Biaxial strain in the (10-10) plane and the density of TaNb2Ru9 (P-3m1)

I wanted to know at which biaxial strain in the (10-10) plane the density of TaNb2Ru9 (P-3m1) reaches 12.49 g/cm³, within 0.02 g/cm³. I answered this with calculations using PBEsol in VASP. My runs can be set up at -2.4, -1.6, -0.8 and 0 % and nowhere else.

I started at -1.6 %, which gives 12.61 g/cm³. So far the value is too high. Since stretching a crystal usually lowers its density, I moved to 0 %, which gives 12.36 g/cm³. A straight line through the two latest runs points to about -0.83 %. The nearest available setting is -0.8 %, where I obtained 12.49 g/cm³. With this result the search is finished, after three runs in total.